Among 10 crystals that contain niobium, the search is for one with a longitudinal speed of sound of 5.625 km/s within 0.100 km/s, using PBEsol calculations in Quantum ESPRESSO 7.5, one candidate at a time. Each candidate's mean atomic mass, known beforehand, appears in the table below.

```
candidate	structure	mean atomic mass (u)
Ti2NbCN2	I4mm	38.11
TiNbPC	P4/mmm	45.94
NbSe	Pm-3m	85.94
Nb4Fe4Sb3As	P-43m	86.27
Ta2NbB6	R-3m	57.74
TaNbW2	P4/mmm	160.38
NbSi3N4	Pm-3m	29.15
NbAlRu2	P4/mmm	80.51
Ta3NbC4	Cmmm	85.47
NbPd3	I4/mmm	103.04
```

Earlier results for crystals that contain niobium show that those with a higher mean atomic mass mostly have a lower longitudinal speed of sound, and this guides the choice.

First in line is Ti2NbCN2, whose longitudinal speed of sound is 9.419 km/s.

This is too high, so a crystal with a higher mean atomic mass is next: TaNbW2, with 160.38 u. It gives 4.799 km/s.

Too low. Next comes Nb4Fe4Sb3As, whose mean atomic mass is lower, at 86.27 u, and its result is 5.965 km/s.

Drawing a straight line through the two latest results gives a mean atomic mass of about 107.88 u. Among the remaining crystals, NbPd3 (103.04 u) is nearest, with a result of 5.595 km/s.

This crystal is the one the search was looking for, found after four runs.